The target is a surface energy of 2.0 J/m², with a tolerance of 0.1 J/m². There are 16 films with (11-20) faces to choose from. We calculate them one at a time, with PBEsol in GPAW. The next table shows one known value per candidate. It is the mean nearest-neighbour distance, taken from earlier calculations.

```
candidate          crystal structure   film  mean nearest-neighbour distance (Å)
LiGaGe(11-20)                 P6_3mc  4.2 Å                                2.535
CdTe(11-20)                 wurtzite  9.2 Å                                2.754
SrGaCu2(11-20)                  R-3m  4.2 Å                                2.580
CoCu(11-20)                     R-3m  6.2 Å                                2.378
GeSn2Te2Se(11-20)               P3m1  8.5 Å                                2.772
Ga3AlAs4(11-20)                 P3m1  6.0 Å                                2.444
AlIn2P2N(11-20)                 P3m1  5.8 Å                                2.231
GaIn2Te2Se(11-20)               P3m1  8.4 Å                                2.737
Al2CuSiN4(11-20)               P-6m2  4.7 Å                                1.823
YAlO3(11-20)                    R-3c  5.3 Å                                1.916
MgZn2S3(11-20)                  P3m1  3.9 Å                                2.252
AlBBiAs(11-20)                   R3m  7.9 Å                                2.214
TaN(11-20)                   WC type  7.3 Å                                2.135
InTlS2(11-20)               P6_3/mmc  7.7 Å                                2.654
HfTaSi2(11-20)                  R-3m  3.7 Å                                2.472
WSiC2(11-20)                    P3m1  9.3 Å                                1.897
```

Earlier work on films with (11-20) faces gives us a hint. If the mean nearest-neighbour distance is larger, the surface energy is mostly lower. We follow this hint when choosing.

We start with AlBBiAs(11-20). The calculation gives 0.7 J/m². This falls short of the target. Next we look for a smaller mean nearest-neighbour distance. We take Al2CuSiN4(11-20), whose mean nearest-neighbour distance is 1.823 Å. It yields 2.0 J/m². That is a match. The crystal meets the target of 2.0 J/m², and the search ends after two runs.